# Picking out one of the crystals of three elements by its minimum direct gap

We have 11 crystals of three elements and want one whose minimum direct gap is 1.761 eV, plus or minus 0.090 eV. One candidate at a time, we calculate it with vdW-DF in SIESTA. Just so it's clear, the relaxation of the structures was done earlier, with rev-vdW-DF2.

We start with the mean atomic mass, which is known for all of them.

```
candidate	mean atomic mass (u)
Ge2SeS (Pmc2_1)	64
Zn3GeO4 (R3m)	42
Sc2Ge2Te5 (P-3m1)	97
Ge3SnTe4 (Pm)	106
Mg3GeO4 (Cm)	26
GeSn3O4 (Cm)	62
Li4NCl (P-6m2)	13
AlB3N4 (Pmm2)	14
AlB2N3 (Cmcm)	15
Cr3WO12 (Pm)	33
MnPS3 (C2/m)	36
```

The choice is guided by earlier results for crystals of three elements, in which a higher mean atomic mass mostly came with a smaller minimum direct gap.

First we calculate AlB3N4. The result is 2.908 eV. The result is above the target, so we pick a crystal with a higher mean atomic mass, namely GeSn3O4 at 62 u, and get 1.817 eV. This is close enough to the target of 1.761 eV, so the search can stop with this crystal.